## Screening crystals of space group I-4m2 that contain tellurium for a prescribed density

Among 11 crystals of space group I-4m2 that contain tellurium, we seek one with a density of 6.4 g/cm³ within 0.1 g/cm³. The density is calculated for one candidate at a time with PBEsol in Quantum ESPRESSO 7.5.

The mean atomic mass of each candidate, already known, is listed below.

```
candidate   mean atomic mass (u)
Cd3Hg2Te5                 137.64
Zn2Cd3TeS4                 72.38
SnSb2Te4                  124.66
La2TeSO                    90.70
ZnHg2Te3                  141.56
Be2Cd3TeS4                 61.11
Mg5Te3Se2                  66.23
Sc2GeTe4                   96.13
Mg5TeSe4                   56.50
ScGeSbTe4                 107.11
Mg2ZnTe3                   82.80
```

As earlier results for crystals of space group I-4m2 that contain tellurium show, candidates whose mean atomic mass is higher usually have a density that is higher as well. The search is steered by this trend.

1. The initial candidate, Be2Cd3TeS4, returns a density of 4.7 g/cm³.
2. With the result too low, ScGeSbTe4 is selected for its higher mean atomic mass (107.11 u). Its calculated value is 6.0 g/cm³.
3. The linear estimate based on the preceding two results gives a mean atomic mass of roughly 121.26 u. We therefore calculate SnSb2Te4 (124.66 u), the closest remaining candidate, and obtain 6.4 g/cm³.

Accordingly, this is the crystal in question, and the search ends here.